Target: an electron affinity of 3.068 eV ± 0.010 eV for SiC (zinc blende). The setting varied is thickness of a hydrogen-capped film with (110) faces, and each run is a PBE calculation in GPAW. Geometry relaxation was done separately with PBEsol, and the resulting structures were used as they stood. The available settings are limited to 4.6, 6.2, 7.7 and 9.2 Å.

The first run, at 4.6 Å, gives 2.554 eV. An undershoot at the very first run, which used the outermost setting, leaves a single direction open. Moving one step in that direction, to 6.2 Å, gives 2.732 eV. The change was in the right sense but insufficient, so 9.2 Å is tried, with a result of 3.099 eV. The target falls between 6.2 Å and 9.2 Å. A run at 7.7 Å, within that range, returns 3.070 eV. This is within the tolerance of the target, so the search ends here.

Below is a complete list of the runs described in this section, in chronological order.

```
thickness (Å)  electron affinity (eV)
4.6                             2.554
6.2                             2.732
9.2                             3.099
7.7                             3.070
```